Screening crystals of three elements for a given net spin moment per atom

We search 9 crystals of three elements for a net spin moment per atom of 0.34 μB, within 0.02 μB, calculating one candidate at a time with HISS in the unnamed code. For each candidate, the mean nearest-neighbour distance is already known from previous calculations:

| candidate | structure | mean nearest-neighbour distance (Å) |
|---|---|---|
| Fe2NiPt5 | I4/mmm | 2.712 |
| IrWO4 | I4_1md | 1.936 |
| V2WO6 | P4_2/mnm | 1.919 |
| NbVO4 | Pmn2_1 | 1.884 |
| FeRu5Sn6 | C2/m | 2.659 |
| SrCo2O3 | Cmmm | 1.976 |
| VPbO2 | R-3m | 2.141 |
| VSnO4 | Pmn2_1 | 1.913 |
| VSnO4 | Cmmm | 1.926 |

Earlier results for crystals of three elements show that those with a larger mean nearest-neighbour distance mostly have a larger net spin moment per atom. This guides the choice among the candidates. Starting with FeRu5Sn6, we obtain a net spin moment per atom of 0.58 μB. The result is above the target. We turn to VPbO2, whose mean nearest-neighbour distance is smaller at 2.141 Å, and obtain 0.49 μB. Since the value exceeds the target, SrCo2O3 follows, with a smaller mean nearest-neighbour distance of 1.976 Å. It yields 0.33 μB. The search stops here, since this crystal meets the requirement. It took three runs.